For ThHg2 (P6_3/mmc), we search for the biaxial strain in the (10-10) plane that brings the density to 14.07 g/cm³, accepting any result within 0.02 g/cm³. All runs use PBEsol in the unnamed plane-wave code. Runs are available at -3.6, -2.4, -1.2 and 0 % and at no other settings.

At -2.4 %, the starting point, the calculation yields 14.37 g/cm³.
The value obtained so far is too high. Since stretching a crystal usually lowers its density, the next run uses -1.2 %, which gives 14.24 g/cm³.
From the last two results, a linear estimate places the target at roughly +0.4 %. The run at 0 %, the nearest available setting, yields 14.07 g/cm³.
With this result inside the tolerance, we stop after three runs.